I looked for the pressure at which Zn5Sn (R32) has a density of 8.065 g/cm³, allowing 0.070 g/cm³ either way, using PBE in VASP. The calculations can only be carried out at 0, 5, 10 and 15 GPa, so the answer is limited to these settings.

At 0 GPa, the first calculation gave 6.611 g/cm³. With the result too low, I relied on the fact that pressure raises the density. That points towards 10 GPa, which gave 7.693 g/cm³.

A linear estimate based on the last two runs gives about 13.4 GPa, so I took the nearest available setting, 15 GPa. It gave 8.060 g/cm³. With this result the target is met within the tolerance, after three runs.